**A target volume per atom among crystals that contain germanium**

Calculations with PBEsol in SIESTA are run on one candidate at a time to find which of 10 crystals that contain germanium has a volume per atom of 12.120 Å³, within 0.500 Å³. Listed below is the mean atomic mass of each candidate, known beforehand.

```
candidate           mean atomic mass (u)
GeSn2C (P-4m2)                     80.52
CoNiPd2Ge4 (Pm)                    77.62
TiGeO4 (Cmmm)                      30.75
TiPt3Si3Ge (Pm)                    98.75
LiLaGeP2 (Pmmm)                    56.09
MgGeSeS (R3m)                      51.99
Sc2GeSnO7 (Cm)                     35.75
BeGeSb2 (R3m)                      81.29
Pt4Si3Ge3 (P-6m2)                 108.25
CoCu2GeTe4 (I-42m)                 96.13
```

Earlier results suggest that, within crystals that contain germanium, the volume per atom is mostly larger where the mean atomic mass is higher. This informs the next choice.

First comes GeSn2C. Its volume per atom is 22.206 Å³.

Too high, so the search moves to a lower mean atomic mass and takes TiGeO4, with 30.75 u. The result is 10.085 Å³.

A straight line through the last two results puts the target at a mean atomic mass of about 39.11 u. Of those left, Sc2GeSnO7 comes nearest (35.75 u) and gives 13.373 Å³.

Search closed without a match. On the results so far and the rule guiding the search, the wanted crystal should have a mean atomic mass between 30.75 u and 35.75 u, but none of the untried candidates falls within that range. The nearest result was that of Sc2GeSnO7, at 13.373 Å³.